## Matching a chosen minimum direct gap within crystals that contain mercury

Which of 13 crystals that contain mercury has a minimum direct gap of 0.79 eV, to within 0.08 eV? The minimum direct gap is calculated with PBEsol in FLEUR MaX-R8.1, one candidate at a time. Relaxation of the structures was done first, with r2SCAN. Below are the candidates and their already known mean atomic mass.

| candidate | structure | mean atomic mass (u) |
|---|---|---|
| HgF2 | fluorite | 80 |
| MgHgO2 | R-3m | 64 |
| K2HgO2 | I4/mmm | 62 |
| HgSe | P3_221 | 140 |
| Cs2HgO2 | I4/mmm | 100 |
| HgPt3O6 | Cmmm | 88 |
| Cu2HgI4 | I-42m | 119 |
| Cd5HgS6 | P3m1 | 80 |
| Na2HgO2 | I4/mmm | 56 |
| MgHgTe2 | P3m1 | 120 |
| CsHgF3 | cubic perovskite | 78 |
| HgTe | P3_221 | 164 |
| HgS | P3_221 | 116 |

In earlier results for crystals that contain mercury, the minimum direct gap was mostly smaller where the mean atomic mass was higher. This rule, limited to crystals that contain mercury, informs the selection.

The first candidate is Na2HgO2, with a minimum direct gap of 1.80 eV.

Since the value is too high, Cs2HgO2 is chosen for its higher mean atomic mass of 100 u. Its result is 2.17 eV.

Against the rule of thumb, Cs2HgO2 ends up further from the target. Clearly mean atomic mass is not the only factor. The search goes on. Since the value is too high, HgTe is chosen for its higher mean atomic mass of 164 u. Its result is 0.79 eV.

HgTe gives 0.79 eV, close enough to 0.79 eV, after three runs in all.